We looked for the biaxial strain in the (001) plane that brings the minimum direct gap of SiGeO4 (Cc) to 4.308 eV, with a tolerance of 0.005 eV, using PBE in VASP 6.6.1. Our choice was restricted to the settings we could actually run, which were -1.6, -0.8, 0, +0.8 and +1.6 %.

The first run, at 0 %, gives 4.319 eV. The value is above the target, but from a single run we do not know in which direction to move. A second run at -1.6 % gives 4.365 eV.

We went in the wrong direction there. Switching to the other side, at +0.8 %, gives 4.294 eV. The target of 4.308 eV lies between the results for 0 % and +0.8 %, which are neighbouring settings, but neither result is within the tolerance. The closest one is 0 % with 4.319 eV. A straight line between the two results would reach the target at about +0.35 %.